This search targets a density of 5.710 g/cm³, within 0.020 g/cm³, for Ti2GeC (P6_3/mmc). The variable is the pressure, and MACE-MPA-0 calculations in MACE supply each value. Runs are available at 0, 3, 6, 9 and 12 GPa and at no other settings.

At 0 GPa, the first calculation yields 5.599 g/cm³. The current result is too low, and pressure raises the density. The next run therefore uses 6 GPa and yields 5.808 g/cm³.

A straight line through the last two runs reaches the target at about 3.2 GPa. The nearest available setting is 3 GPa, and it gives 5.710 g/cm³. The value now falls within the tolerance, which ends the search after three runs.